## Biaxial strain in the (111) plane and the electronic permittivity of AlN (zinc blende)

The task is to locate the biaxial strain in the (111) plane for which the electronic permittivity of AlN (zinc blende) equals 4.661, with a tolerance of 0.004. All runs use PBEsol in VASP. Calculations are available only at 0, +0.75, +1.5 and +2.25 %, so the question can be answered only for these settings.

The search begins at 0 %, where the result is 4.638. Because the opening run at the extreme end of the range already produced a value below the target, the search could move in one direction only. At +0.75 % the result was 4.662.

That value is acceptable, and the search is complete. From interpolation between the runs, a value of exactly 4.661 is expected at about +0.719 %.